This search concerns TlSbO2 (P4mm): which biaxial strain in the (001) plane brings its mean nearest-neighbour distance to 2.2004 Å, within 0.0010 Å? Each run is a calculation with PBE+D3(BJ) in VASP 6.6.1. Runs may be made at -2.25, -1.5, -0.75 and 0 %. No other settings are possible.

The first run, at 0 %, gives 2.2138 Å. It is known that stretching a crystal usually moves its atoms apart. With the current value too high, this points to -0.75 % as the next setting, which gives 2.2069 Å. By a linear estimate from the last two runs, the target lies near -1.46 %. The closest available setting, -1.5 %, gives 2.2002 Å. The target is 2.2004 Å, and this result falls within the tolerance. The search ends after three runs.